Worked example: a target volume per atom among crystals of three elements

Which of these 10 crystals of three elements reaches a volume per atom of 27.5 Å³, within 0.3 Å³? Candidates are calculated singly with PBE+D3(BJ) in GPAW.

The candidates, with their known mean atomic mass:

| candidate | structure | mean atomic mass (u) |
|---|---|---|
| AlIn3Se4 | P3m1 | 85.92 |
| In2SeS | P3m1 | 85.17 |
| NbGaS4 | P2/m | 48.48 |
| Cd2PI | R3m | 95.67 |
| Sn3Se2S4 | P-3m1 | 71.37 |
| TiSnSe4 | C2/m | 80.41 |
| MgSnO2 | Pmm2 | 43.75 |
| Ga3SbAs2 | P3m1 | 80.13 |
| LiMo3Te6 | P-3m1 | 106.04 |
| Al3Se2S | Cm | 45.16 |

Earlier results for crystals of three elements show mean atomic mass and volume per atom mostly rising together: a higher mean atomic mass, a larger volume per atom. The next candidate is chosen accordingly.

1. Candidate 1 is Al3Se2S, which gives 23.6 Å³.
2. This is too low, so a crystal with a higher mean atomic mass comes next: Sn3Se2S4, with a mean atomic mass of 71.37 u. It gives 23.4 Å³.
3. Sn3Se2S4 goes the wrong way, contrary to the rule of thumb. So mean atomic mass is not the whole story. We go on. To bring the value up, we choose a higher mean atomic mass. Cd2PI has 95.67 u and gives 31.0 Å³.
4. Linear estimate from the last two results: a mean atomic mass of about 84.48 u. The closest remaining candidate is In2SeS, at 85.17 u. It gives 27.6 Å³.

This is the one looked for. It agrees with 27.5 Å³ within the tolerance.